We have 12 crystals that contain germanium and want the one with a band gap on the k-point mesh of 1.81 eV, allowing 0.07 eV. The band gap on the k-point mesh is calculated with PBE+U in VASP for one candidate at a time. Zero stands for any gap under 0.1 eV.

Earlier calculations give the volume per atom of each candidate, listed in the table below.

| candidate | structure | volume per atom (Å³) |
|---|---|---|
| KCrGeO4 | P2_13 | 18.89 |
| GeNi2O4 | spinel | 10.26 |
| GdCo4Ge2Sn4 | Fmm2 | 17.94 |
| CoGe2PbO7 | Cmcm | 14.68 |
| Sr2Ni2GeO7 | P2_1 | 14.86 |
| EuMgGe | Pnma | 25.38 |
| Eu3Al2Ge4O14 | P321 | 13.21 |
| RbVGe3O9 | P-6c2 | 15.42 |
| GeFe2O4 | I4_1/amd | 11.09 |
| CaEuZn3Ge6 | Cmcm | 20.51 |
| CrGe9O20 | C2/m | 9.77 |
| Eu2TmZn4Ge4 | Immm | 20.51 |

Earlier results tell us something useful here: among crystals that contain germanium, the band gap on the k-point mesh is mostly smaller when the volume per atom is larger. The choice of candidates follows this trend. First we calculate EuMgGe and obtain 0.00 eV. The value is too low, so we choose RbVGe3O9, which has a smaller volume per atom of 15.42 Å³. The calculation gives 1.79 eV. This is within the tolerance, so this crystal is the one we were looking for.